The target is an in-plane stress of 2.74 GPa ± 0.30 GPa for CsLuS2 (P6_3/mmc). The biaxial strain in the (0001) plane is varied, and each setting is evaluated with PBEsol in VASP. The runs are restricted to the settings -3, -1.5, +1.5 and +3 %.

The search was started at −3 %, where a value of −3.33 GPa was obtained.

As the result is too low and more stretching needs more tensile stress, the search was moved accordingly. With −1.5 %, −1.58 GPa was obtained.

A linear estimate from the last two results places the target near +2.2 %. The closest available setting is +1.5 %, which gave 1.43 GPa.

From a straight line through the last two points, the target is expected at approximately +2.8 %, so the nearest available setting, +3 %, was used next, giving 2.73 GPa.

This lies within the tolerance, and the search was completed.